The aim is to establish, by r2SCAN calculations in GPAW 26.7.0, the biaxial strain in the (0001) plane at which the mean nearest-neighbour distance of SiGe3 (P3m1) equals 2.4023 Å to within 0.0030 Å. Calculations can only be run at the following settings: -4.5, -3, -1.5 and 0 %.

The first run, at 0 %, gives 2.4230 Å. With the current result too high, the search moves to -3 %, because stretching a crystal usually moves its atoms apart. The new value is 2.3785 Å.

Drawing a straight line through the two most recent results puts the target near -1.4 %. At -1.5 %, the closest available setting, the result is 2.4024 Å. That lies within tolerance, and no further runs are needed.